### Selecting from films with (010) faces by target electron affinity

The aim is to find, among 12 films with (010) faces, one with an electron affinity of 3.11 eV, to within 0.07 eV. The electron affinity is calculated with PBE0@PBE in GPAW, one candidate at a time. The geometries used were relaxed with PBEsol in advance. Earlier calculations give the following band gap for each candidate.

```
candidate      crystal structure              film  band gap (eV)
Zn3CdO4(010)                  Cm             5.0 Å          3.633
CaZnF4(010)                 Cmmm             7.1 Å          8.104
Al4AsP3(010)                  Cm             9.8 Å          2.237
GaInN2(010)                   Cm             6.7 Å          2.498
LiGaS2(010)               Pna2_1             3.9 Å          5.003
Si2Ge(010)                  C2/m   7.8 Å, H-capped          2.536
AlGa2N3(010)                Immm             8.3 Å          2.811
MgGeN2(010)               Pna2_1            10.0 Å          4.146
ZnSb(010)                   Pbca             7.7 Å          1.618
SrSnS3(010)                 Pnma             3.9 Å          4.493
Si5Ge(010)                  Imm2  11.6 Å, H-capped          2.187
Rb2K3Cl5(010)               C2/m             5.3 Å          6.198
```

For films with (010) faces, earlier data link a larger band gap to a smaller electron affinity in most cases, and this steers the selection. Starting with CaZnF4(010), the calculated electron affinity is 2.40 eV. The result falls short, so a smaller band gap is tried: Rb2K3Cl5(010), at 6.198 eV, gives 0.76 eV. Rb2K3Cl5(010) runs against the expected trend and moves away from the target. Other factors besides the band gap play a part. The search continues. As the value is below the target, ZnSb(010) is chosen next for its smaller band gap of 1.618 eV. It yields 3.51 eV. Drawing a straight line through the last two points gives a band gap of roughly 2.284 eV. Nearest among the rest is Al4AsP3(010) (2.237 eV), yielding 4.18 eV. Contrary to the rule of thumb, the result for Al4AsP3(010) moves away from the target, so the band gap is only a rough guide. The search continues. As the value is above the target, SrSnS3(010) is chosen next for its larger band gap of 4.493 eV. It yields 3.16 eV. This crystal is the one sought, and the search ends.